Screening of crystals of two elements for a target effective hole mass

Among 10 crystals of two elements, the aim was to find one with an effective hole mass of 0.40 mₑ within 0.06 mₑ. The effective hole mass was calculated for one candidate at a time with HSE06 in VASP 6.6.1.

Values of the band gap from earlier calculations are given for all candidates in the table that follows.

\begin{tabular}{lrr}
\hline
candidate & structure & band gap (eV) \\
\hline
Ag3P & ReO3 type & 2.00 \\
HfO2 & Pca2\_1 & 6.01 \\
GeO2 & P4\_12\_12 & 5.52 \\
HfS2 & Pca2\_1 & 1.95 \\
ZnO & wurtzite & 2.47 \\
GeTe & R3m & 0.75 \\
CdS & zinc blende & 2.13 \\
Si3N4 & P6\_3/m & 5.81 \\
HfSe2 & Pca2\_1 & 1.50 \\
CdP2 & Pna2\_1 & 2.13 \\
\hline
\end{tabular}

For crystals of two elements, previous results indicated that a larger band gap was mostly accompanied by a larger effective hole mass. This trend was used to choose the next candidate. The first candidate was HfSe2, for which the effective hole mass came out as 0.27 mₑ. The value was below the target. A crystal with a larger band gap, HfS2 at 1.95 eV, was calculated next and yielded 0.37 mₑ. This crystal was therefore the one sought, and the search ended.